Finding the share of Se replaced by S that gives NbPtTe2Se2 (single layer) the wanted lattice parameter a

So here's the problem: for NbPtTe2Se2 (single layer), what share of Se replaced by S gives a lattice parameter a of 3.638 Å, to within 0.004 Å? We'll work it out with r2SCAN calculations in GPAW. We can only run the calculation at a fixed set of settings, namely 0, 50, 75 and 100 %.

Starting at 75 %, the result is 3.623 Å. That's under the target, and a single run doesn't show the direction. So we try 50 %, and that gives 3.639 Å. This is close enough to the target of 3.638 Å, and we can stop. Interpolating between the runs, we'd hit exactly 3.638 Å at about 51.6 %.